# Biaxial strain in its plane as a handle on the minimum direct gap of TlBr (single layer)

Task: find the biaxial strain in its plane at which the minimum direct gap of TlBr (single layer) reaches 3.132 eV, within 0.006 eV. Each trial is a PBE calculation in VASP. For this exercise, the available settings are limited to 0, +0.8, +1.6 and +3.2 %.

The first run, at +0.8 %, gives 3.040 eV. Next, to find out which way to move from a value that is too low, we run at 0 %: 3.012 eV. From a linear estimate based on the last two runs, the target lies near +3.43 %. The closest setting we can use is +3.2 %, giving 3.136 eV. The target of 3.132 eV is now met within the tolerance, and the search is complete.